# Finding the right band gap among crystals of space group R3 that contain nitrogen

To find which of 11 crystals of space group R3 that contain nitrogen reached a band gap of 1.536 eV, within 0.100 eV, candidates were calculated singly with r2SCAN in VASP.

For each candidate, the volume per atom was known from previous calculations. These values are collected in the following table.

\begin{tabular}{lr}
\hline
candidate & volume per atom (Å³) \\
\hline
Zr3Sn3N8 & 15.5 \\
Cd2Ge2I3N3 & 24.6 \\
ScGa5N6 & 11.9 \\
Sc2Ga3InN6 & 13.1 \\
Ga5InN6 & 12.1 \\
AlGa2N3 & 11.1 \\
Al2Ga3InN6 & 11.7 \\
Ge4P5N3 & 14.0 \\
Zr3Ge3N8 & 12.8 \\
Zr3Si3N8 & 11.8 \\
Ga3PN2 & 14.1 \\
\hline
\end{tabular}

Previous calculations on crystals of space group R3 that contain nitrogen had shown a tendency for the band gap to be smaller when the volume per atom was larger. That tendency guided which candidate came next.

Zr3Ge3N8 was calculated first. Its band gap came to 2.585 eV.

With the result too high, the next pick was Zr3Sn3N8, whose volume per atom was larger at 15.5 Å³. It gave 1.484 eV.

This was the crystal in question, since its value lay within the tolerance of the target.